Which of 8 crystals that contain silicon has a band gap of 6.127 eV, within 0.200 eV? I calculate the band gap with HSE06@PBE in GPAW 26.7.0, one candidate at a time. Before these calculations, I relaxed the crystal structures with a different method, LDA. The following table gives the known mean atomic mass of every candidate.

```
candidate,structure,mean atomic mass (u)
Y2Si3O9,P6_3/mcm,29
Zn4Si3GeSb8,P-4,87
SiS2O6,P2_1/c,21
Si3Ge,P-4m2,39
Si3Sn,P-4m2,51
SiO2,Cc,20
SiSn3C4,P-43m,54
HfSi2GeSn2N8,Pm,47
```

Earlier results for crystals that contain silicon show that those with a higher mean atomic mass mostly have a smaller band gap. I use this to choose the next candidate.

Starting with SiO2, I find 7.560 eV.

Since the value is too high, I move to Y2Si3O9, whose mean atomic mass is higher at 29 u. The result is 6.564 eV.

From a linear estimate through the last two results, I expect the target near a mean atomic mass of 33 u. The closest remaining candidate is Si3Ge, at 39 u. It yields 0.888 eV.

After three runs, I have not found the crystal I am looking for. The results so far and the rule that guided the search put its mean atomic mass between 29 u and 39 u, but none of the candidates I have not yet tried falls in that range. The closest result was for Y2Si3O9, at 6.564 eV.